I go through 12 crystals that contain germanium one by one, calculating the Debye temperature with PET-OMat-S in UPET, until one is within 20 K of 794 K. The mean atomic mass is already known for every candidate:

```
candidate           mean atomic mass (u)
GeSnSeS (R3m)                         76
Si4Ge3SnPbC3 (Cm)                     58
NiIrGe2 (Pmn2_1)                      99
Ge2SiN4 (Cc)                          33
NiPdPt2Ge4 (Pm)                      106
Si3Ge3N8 (C2)                         30
NdIrGe3 (I4mm)                       111
CoNi2PtSi2Ge2 (Pm)                    72
Co2Si3Ge (Pn-3m)                      46
Ta2V2Si7Ge (Imm2)                     61
Si9Ge (Cm)                            33
Co3NiSi3Ge (R3)                       49
```

In earlier results for crystals that contain germanium, mean atomic masses and Debye temperatures mostly move in opposite directions, a higher mean atomic mass with a lower Debye temperature. That guides which candidate I try.

1. I start with NdIrGe3: 251 K.
2. Since the value is too low, I pick Si3Ge3N8, whose mean atomic mass is lower at 30 u. Result: 790 K.

That is the one. I stop here.